I now ask what biaxial strain in the (001) plane brings the Fermi velocity of CdAg2 (Immm) to 13.264 ×10⁵ m/s, allowing a tolerance of 0.040 ×10⁵ m/s. To find out, I carried out a series of PBE calculations in VASP. Calculations are available only at the following settings: -2.4, -1.2, 0 and +1.2 %.

At 0 %, the starting point, the result is 13.040 ×10⁵ m/s.

Being below the target, this result calls for a second run to establish the direction. At -2.4 % I obtain 12.516 ×10⁵ m/s.

The straight line through the previous two results meets the target near +1.0 %. I chose +1.2 % as the closest setting and obtained 13.280 ×10⁵ m/s.

That is close enough to 13.264 ×10⁵ m/s, and the search is complete.

The following table gathers the runs described above in the order in which they were made.

<table>
<tr><th>strain (%)</th><th>mean Fermi velocity (×10⁵ m/s)</th></tr>
<tr><td>0</td><td>13.040</td></tr>
<tr><td>-2.4</td><td>12.516</td></tr>
<tr><td>1.2</td><td>13.280</td></tr>
</table>